The question taken up next concerns Pd (fcc): which share of Pd replaced by Ru gives it a lattice parameter a of 3.82 Å, to within 0.01 Å? It is settled by calculations with PBEsol in VASP. Calculations are available at 0, 25, 50, 75 and 100 % and at no other settings.

The search opens with a run at 75 %, which gives 3.79 Å. With only one value, and that one below the target, the direction of the next step is not yet known. A run at 25 % is therefore added, giving 3.84 Å. Drawing a straight line through the two latest points, one expects the target at roughly 45 %. At 50 %, the nearest setting available, the calculation gives 3.82 Å. That is close enough to the target of 3.82 Å, so no further run is needed.